Using r2SCAN in the unnamed code, we calculate the transverse strain of Bi2SeO2 (I4/mmm) at several settings of the strain along [100] under uniaxial stress, looking for the one that gives 0.23 % within 0.05 %. Runs are available at -1.5, -0.75, +0.75 and +1.5 % and at no other settings.

A first calculation at −1.5 % yields 0.47 %. Our current value is too high. Because a crystal that is stretched in one direction usually shrinks across it, the next run uses +0.75 %, and the result is −0.22 %.

From a linear estimate through the last two runs we get about −0.72 %, so we run at the nearest available setting, −0.75 %. It gives 0.24 %. That is within the tolerance, and no further runs are needed.